Calculations with PBE+D3(BJ) in GPAW 26.7.0 are used to locate the biaxial strain in the (0001) plane at which the volume per atom of TiSn2Se3S3 (P3m1) equals 22.694 Å³ to within 0.040 Å³. Runs are available only at 0, +0.8, +1.6 and +2.4 %.

At 0 %, the starting point, the result is 22.560 Å³. The last result is too low. Given that stretching a crystal usually gives it more volume, the search continues with +0.8 %. The result there is 22.782 Å³. The search ends without a match. Results for 0 % and +0.8 %, adjacent settings, lie on either side of 22.694 Å³, both outside the tolerance. The nearest is +0.8 % at 22.782 Å³. Interpolating linearly gives about +0.48 %.